## Searching over biaxial strain in the (0001) plane for a target minimum direct gap in Sb2TeSeS (R3m)

For Sb2TeSeS (R3m), we look for the biaxial strain in the (0001) plane that gives a minimum direct gap of 0.586 eV (within 0.005 eV). Calculations with LDA in FLEUR MaX-R8.1 will tell us. The crystal structures were relaxed beforehand, with PBE+D3(BJ). Our choice is limited to -0.75, 0, +0.75 and +1.5 %. Any other setting is outside what we can compute.

The first run is at 0 %. It gives 0.564 eV.

That is too low. One run does not tell us which way to go. So we make a second run, at +0.75 %. It gives 0.518 eV.

The value moved away from the target. We reverse and run at -0.75 %. This gives 0.586 eV.

That meets the target of 0.586 eV. The answer is -0.75 %, with 0.586 eV. It took three runs.

The runs above are summarised below. Read the table from top to bottom to follow the order of work.

```
strain (%)  minimum direct gap (eV)
0                             0.564
0.75                          0.518
-0.75                         0.586
```